Using PySCF and LDA, we look for the thickness of a film with (110) faces at which the calculated ionisation energy of HgSe (zinc blende) equals 5.34 eV, allowing a deviation of 0.01 eV. Before these calculations, all structures were relaxed with a different method, r2SCAN. Keep in mind that runs are available only at 4.3, 8.7, 13 and 17.4 Å, so the answer has to be one of these values.

At 13 Å, where we start, the calculation gives 5.38 eV. That is above the target, but one point is not enough to know in which direction to move. A second run at 17.4 Å gives 5.34 eV. The value 5.34 eV at 17.4 Å meets the target, so we stop here, having made two runs.